This section searches 14 films with (11-20) faces that contain selenium for an ionisation energy of 6.147 eV, with a tolerance of 0.040 eV. The calculations use r2SCAN in the unnamed code and proceed candidate by candidate.

The following table gives the band gap of the candidates. The values come from earlier calculations.

| candidate | crystal structure | film | band gap (eV) |
|---|---|---|---|
| ZnAl4As4Se(11-20) | R3m | 6.0 Å | 0.72 |
| Cd5SeS4(11-20) | R3m | 6.2 Å | 2.09 |
| Sc2SeC(11-20) | R3m | 7.6 Å | 1.21 |
| Zn2BeTeSe2(11-20) | P3m1 | 9.9 Å | 2.45 |
| InHgPSe(11-20) | R3m | 8.4 Å | 1.38 |
| Mg4Se3S(11-20) | P-6m2 | 11.1 Å | 2.86 |
| ZnSe(11-20) | R3m | 4.0 Å | 3.08 |
| Be3CdSeS3(11-20) | R3m | 5.4 Å | 2.32 |
| MnZn4Se5(11-20) | R3m | 4.1 Å | 2.04 |
| Cd5TeSeS3(11-20) | R3m | 6.4 Å | 1.95 |
| Be4CdSe2S3(11-20) | R3m | 5.4 Å | 2.89 |
| Mg2Zn2SeS3(11-20) | P3m1 | 3.9 Å | 3.60 |
| CdHg2Te2Se(11-20) | P3m1 | 6.9 Å | 1.27 |
| GaCdSbSe(11-20) | R3m | 6.5 Å | 1.17 |

Earlier work on films with (11-20) faces that contain selenium shows a common tendency. Those with the larger band gap mostly also have the higher ionisation energy. The next candidate is chosen with this in mind.

For MnZn4Se5(11-20), the first candidate, the calculation yields 5.673 eV.

The next candidate, Mg4Se3S(11-20), has a larger band gap of 2.86 eV, since the last result was too low. It gives 5.587 eV.

Contrary to the rule of thumb, Mg4Se3S(11-20) takes the result further from the target. Other factors besides the band gap must play a part. We go on. Since the value is too low, the next candidate should have a larger band gap. For Mg2Zn2SeS3(11-20) (3.60 eV), the result is 6.488 eV.

By a linear estimate from the last two results, the target corresponds to a band gap near 3.32 eV. The closest remaining candidate is ZnSe(11-20) (3.08 eV), which yields 6.136 eV.

This value is close enough to the target of 6.147 eV. The search among the crystals ends here.